This work finds, by optB88-vdW calculations with CP2K 2026.2, the strain along [11-20] under uniaxial stress for which the mean nearest-neighbour distance of Al2SbAs (R3m) equals 2.5433 Å to within 0.0001 Å. Runs are available at -2, -1, 0, +1 and +2 % and at no intermediate values.

Initially, at −2 %, the value is 2.5339 Å.

Because stretching a crystal usually moves its atoms apart, a result that is too low points to 0 % as the next setting. This run gives 2.5432 Å. Agreement with the target of 2.5433 Å is within the tolerance, which concludes the search after two runs.